## Picking one crystal from crystals of three elements by its formation energy

Among 13 crystals of three elements, one with a formation energy of −0.5194 eV/atom, within 0.1000 eV/atom, is sought. Each candidate gets its own PBE calculation in ABINIT 10.8.3.

Known mean atomic mass of each candidate:

| candidate | mean atomic mass (u) |
|---|---|
| ZrSnO4 (I4_1/amd) | 45.7 |
| TaW3N4 (P-3m1) | 98.6 |
| GaInP2 (Cm) | 61.6 |
| InBAs2 (P3m1) | 68.9 |
| LiGaO2 (P3m1) | 27.2 |
| SiGeO4 (Pnc2) | 27.5 |
| Hf3TiC4 (Pm-3m) | 78.9 |
| TaAlO4 (P2/c) | 45.3 |
| KYO2 (R-3m) | 40.0 |
| YGa3N4 (Cmmm) | 44.3 |
| ScGa5N6 (Cm) | 39.8 |
| NbVC (P3m1) | 52.0 |
| GaInO3 (R-3c) | 46.5 |

Guide for the choice: in earlier results for crystals of three elements, mean atomic mass and formation energy mostly rise together, a higher mean atomic mass with a higher formation energy.

A first calculation for LiGaO2 gives −1.8173 eV/atom. To raise the result, the next crystal has a higher mean atomic mass: NbVC, at 52.0 u. Its calculation gives −0.4821 eV/atom. The search ends here, with this crystal as the answer.